This brief looks among 8 films that contain hafnium for one with a density of states near the Fermi level of 1.1 states/eV per atom, with a tolerance of 0.1 states/eV per atom. Runs use PBE in the unnamed code, one candidate at a time. Earlier calculations supply the following mean nearest-neighbour distances for the candidates.

<table>
<tr><th>candidate</th><th>crystal structure</th><th>film</th><th>mean nearest-neighbour distance (Å)</th></tr>
<tr><td>Hf3NbC4(11-20)</td><td>R-3m</td><td>8.1 Å</td><td>2.21</td></tr>
<tr><td>ZrHf5N6(10-10)</td><td>P-62m</td><td>4.7 Å</td><td>2.11</td></tr>
<tr><td>HfAl(11-20)</td><td>WC type</td><td>10.7 Å</td><td>2.87</td></tr>
<tr><td>HfTiSi2Ge2(110)</td><td>F222</td><td>8.7 Å</td><td>2.59</td></tr>
<tr><td>LiZr3Hf2(11-20)</td><td>–</td><td>10 Å, Li at the surface</td><td>3.06</td></tr>
<tr><td>HfWO4(100)</td><td>Pmn2_1</td><td>9.1 Å</td><td>1.96</td></tr>
<tr><td>HfNb2N3(10-10)</td><td>–</td><td>8 Å, Hf at the surface</td><td>2.17</td></tr>
<tr><td>Hf2Fe3Co5(110)</td><td>–</td><td>10 Å, Hf at the surface</td><td>2.43</td></tr>
</table>

Within films that contain hafnium, earlier results link a larger mean nearest-neighbour distance to a higher density of states near the Fermi level in most cases. I let this steer the search. First, Hf2Fe3Co5(110): 0.6 states/eV per atom. The result is below the target. Next is LiZr3Hf2(11-20), whose mean nearest-neighbour distance is larger at 3.06 Å. It gives 1.1 states/eV per atom. The result is close enough to 1.1 states/eV per atom. I take this crystal as the answer.